Finding a crystal with a given elastic constant C11 among crystals of space group P-3m1

Which of 13 crystals of space group P-3m1 has an elastic constant C11 of 97.9 GPa, within 10.0 GPa? To find out, we calculate the elastic constant C11 with SevenNet-0 in SevenNet for one candidate after another. Earlier calculations give the mean nearest-neighbour distance for every candidate, as shown in the following table.

| candidate | mean nearest-neighbour distance (Å) |
|---|---|
| SnSiO4 | 1.7399 |
| Zr2GeO6 | 2.0927 |
| LaLuSc2O6 | 2.1231 |
| Cd2SnSe3 | 2.9023 |
| ZrMoN2 | 2.2184 |
| Hf2VCN2 | 2.2120 |
| CuAuSn2 | 2.7216 |
| Ti2VCN2 | 2.1090 |
| Sr2ZrGeS6 | 2.5629 |
| Zr2VCN2 | 2.2303 |
| Li5Al4 | 2.7360 |
| Ca3SeO2 | 2.5639 |
| PdPtSe2 | 2.6541 |

Earlier results for crystals of space group P-3m1 show that those with a larger mean nearest-neighbour distance mostly have a lower elastic constant C11. This guides the choice of the next candidate.

We start with Zr2GeO6. Its elastic constant C11 is 300.5 GPa. Since the result exceeds the target, the next choice is Ca3SeO2, whose mean nearest-neighbour distance of 2.5639 Å is larger. It yields 113.4 GPa. The value is too high, which points to a larger mean nearest-neighbour distance. The next choice, PdPtSe2 at 2.6541 Å, yields 126.8 GPa. Contrary to the rule of thumb, PdPtSe2 takes us further from the target. The mean nearest-neighbour distance clearly does not decide everything, and we carry on. Since the result exceeds the target, the next choice is CuAuSn2, whose mean nearest-neighbour distance of 2.7216 Å is larger. It yields 93.6 GPa. That matches the target of 97.9 GPa, so this crystal is the one sought.